To find the strain along [11-20] under uniaxial stress at which SiSnC2 (P6_3mc) had a density of 5.453 g/cm³, within 0.005 g/cm³, a series of PBEsol calculations was run in VASP. The calculations were restricted to the settings -1.5, -0.75, 0, +0.75 and +1.5 %, and no other values were accessible.

The first run, at 0 %, gave 5.438 g/cm³. At this stage the result was too low. It is known that stretching a crystal usually lowers its density, so the search moved to −1.5 %. There the value was 5.489 g/cm³.

Drawing a straight line through the last two results placed the target near −0.44 %. The closest setting available was −0.75 %, and it gave 5.463 g/cm³. Although the target of 5.453 g/cm³ fell between the results for the neighbouring settings −0.75 % and 0 %, both missed it by more than the tolerance. The best of them was −0.75 %, which gave 5.463 g/cm³. A linear estimate put the target at about −0.45 %.